Identification of a crystal with a given minimum direct gap among crystals that contain caesium

Among 11 crystals that contain caesium, one with a minimum direct gap of 2.726 eV, within 0.200 eV, was sought. The minimum direct gap was calculated for one candidate at a time with Elk at the PBE level. Prior to these calculations, the structures were relaxed with PBEsol. For all candidates, the mean atomic mass was known beforehand. The values are given below.

```
candidate                  mean atomic mass (u)
CsRbSnI3Br3 (C2)                         106.39
CsNaH2 (R-3m)                             39.48
Cs2PtH6 (Fm-3m)                           51.88
CsCaF3 (cubic perovskite)                 46.00
CsNaF2 (P4/mmm)                           48.47
Cs2BrCl (P4/mmm)                          95.29
CsYF4 (R-3m)                              49.63
CsHgF3 (cubic perovskite)                 78.10
Cs2AgBiBr6 (Fm-3m)                       106.21
CsIF2 (R-3m)                              74.45
CsMgF3 (cubic perovskite)                 42.84
```

Among crystals that contain caesium, a higher mean atomic mass has mostly been found together with a smaller minimum direct gap in earlier results. The choice of the next candidate is guided by this. CsNaF2 was calculated first, yielding a minimum direct gap of 4.226 eV. A result above the target was obtained, so CsIF2 was selected, having a higher mean atomic mass of 74.45 u. The calculation gave 2.726 eV. This crystal meets the tolerance and is recorded as the result of the search, which required two runs.